This section describes a search among 11 crystals of the CdI2 type for a density of 3.285 g/cm³, with a tolerance of 0.200 g/cm³. Calculations are performed with r2SCAN+rVV10 in VASP, one candidate at a time.

For all candidates, the mean atomic mass is available in advance, as listed below.

```
candidate  mean atomic mass (u)
WSe2                      113.9
SnS2                       60.9
ZrS2                       51.8
MgI2                       92.7
HfS2                       80.9
Ta2N                      125.3
MoS2                       53.4
TiO2                       26.6
WS2                        82.7
TiS2                       37.3
TiTe2                     101.0
```

The choice of candidates is guided by earlier results for crystals of the CdI2 type, in which a higher mean atomic mass mostly goes with a higher density. The first candidate is WS2, for which a density of 7.579 g/cm³ is obtained. A lower mean atomic mass is sought in the next candidate because the last result lies above the target. This leads to TiS2, with 37.3 u, which gives 3.215 g/cm³. The search ends here, since this crystal reaches the target of 3.285 g/cm³ within the tolerance after two runs.